# Finding the pressure at which Zn3CdTe2Se2 (Pm) reaches a given lattice parameter c

For Zn3CdTe2Se2 (Pm), the lattice parameter c depends on the pressure. Using PBEsol in ABINIT, we search for the pressure that gives 8.4202 Å, within 0.0030 Å. Consider only 0, 0.5, 1 and 1.5 GPa, since runs at any other setting are not possible here.

A first calculation at 0 GPa gives 8.4857 Å. The current result is too high. It is known that pressure usually shortens the lattice parameters. The search therefore moves to 1 GPa, which gives 8.4409 Å. From the last two runs, a linear estimate gives 1.46 GPa. The run at the nearest setting, 1.5 GPa, yields 8.4192 Å. The value is accepted. In total, three runs were made.